Using the unnamed code with r2SCAN, the Drude plasma energy was computed candidate by candidate to find which of 17 crystals that contain silver comes to 7.14 eV within 0.20 eV.

Earlier calculations provide the Fermi velocity of each candidate, as given in the table below.

| candidate | structure | mean Fermi velocity (×10⁵ m/s) |
|---|---|---|
| InCuAg2 | P-6m2 | 11.074 |
| AgPtMo2 | Pmm2 | 4.245 |
| Nb3Ag | Cu3Au type | 3.806 |
| AgRh3 | P4/mmm | 4.085 |
| AlCuAg | half-Heusler | 11.904 |
| TiAlAg | I4mm | 4.177 |
| TiGa2Ag | I-4m2 | 4.497 |
| AlCu2Ag | P-3m1 | 8.427 |
| AgMo3 | Cu3Au type | 6.883 |
| Ag2Au | R-3m | 13.511 |
| NiCu2Ag | I4/mmm | 6.117 |
| Cu3Ag | Cmmm | 10.381 |
| CuAg3 | I4/mmm | 13.027 |
| Ti2CuAg | P3m1 | 1.977 |
| Cu2AgIr | P4/mmm | 5.346 |
| LuAg | CsCl type | 6.537 |
| AgRu | R-3m | 3.748 |

For crystals that contain silver, earlier results indicate that the Drude plasma energy is mostly higher where the Fermi velocity is higher. This relation was used to choose candidates.

To begin, Cu3Ag is taken, giving a Drude plasma energy of 8.82 eV.

As the value is above the target, AgMo3 is chosen next for its lower Fermi velocity of 6.883 ×10⁵ m/s, and it gives 6.75 eV.

From a straight line through the two most recent results, the target corresponds to a Fermi velocity of roughly 7.542 ×10⁵ m/s. The nearest remaining candidate, AlCu2Ag (8.427 ×10⁵ m/s), gives 7.13 eV.

Because this result lies within the tolerance, this crystal is the one sought, identified after three runs.